We want to know at which pressure the volume per atom of CoPtO2 (R-3m) comes to 10.04 Å³, allowing a deviation of 0.01 Å³. Calculations with PBEsol in the unnamed plane-wave code give the answer. The set of allowed settings is limited to 0, 1.5, 3 and 4.5 GPa.

The first run, at 0 GPa, gives 10.09 Å³.

At this point the value is too high. It is known that pressure lowers the volume per atom, so the search moves to 1.5 GPa. The result there is 10.04 Å³. This meets the tolerance, and the search finishes.